The aim is to find the pressure at which MgH2O2 (P-3m1) has a lattice parameter a of 3.10 Å, to within 0.01 Å. The runs use PBE+D3(BJ) in Quantum ESPRESSO. The settings available for the runs are 0, 1.5, 3 and 6 GPa, and no others.

First setting: 0 GPa. Result: 3.16 Å. Our value is too high, and pressure usually shortens the lattice parameters. The search therefore moves to 3 GPa, where we get 3.13 Å.

The linear estimate from the last two runs puts the target near 6.0 GPa. We run at 6 GPa, the closest setting available, and get 3.10 Å. The value lies within the tolerance of the target, so no further runs are needed.